Among 8 crystals of space group P-6, one with a formation energy of -0.746 eV/atom (tolerance 0.020 eV/atom) is wanted. Candidates are calculated singly with r2SCAN+SOC in the unnamed plane-wave code. Known values of the mean atomic mass for the candidates:

```
candidate  mean atomic mass (u)
TaMoN2                     76.2
HfTaVN3                    75.4
TaVN2                      65.0
TaNbVN3                    61.1
TaNbN2                     75.5
ZrTaVN3                    60.9
TaWN2                      98.2
TiTaVN3                    53.6
```

In earlier results for crystals of space group P-6, the formation energy is mostly higher where the mean atomic mass is higher. The search relies on this within these crystals. For ZrTaVN3, the first candidate, the calculated formation energy is -1.279 eV/atom. The result is below the target. We move to a higher mean atomic mass and try TaWN2 (98.2 u), which gives -0.758 eV/atom. This crystal matches the target of -0.746 eV/atom, and the search ends after two runs.